## Pressure as a handle on the volume per atom of Te (R-3)

Here's a search for the pressure at which Te (R-3) has a volume per atom of 35.84 Å³ (tolerance 0.30 Å³). All runs are HSE06, done in VASP 6.6.1. Only 0, 0.5, 1 and 2 GPa are available as settings for the runs, so intermediate values can't be checked directly.

The first run, at 0 GPa, gives 38.23 Å³.

As the value is too high and pressure lowers the volume per atom, the search shifts to 0.5 GPa. That run gave 35.64 Å³.

That sits within the tolerance of the target, so no further runs are needed. Total: two runs.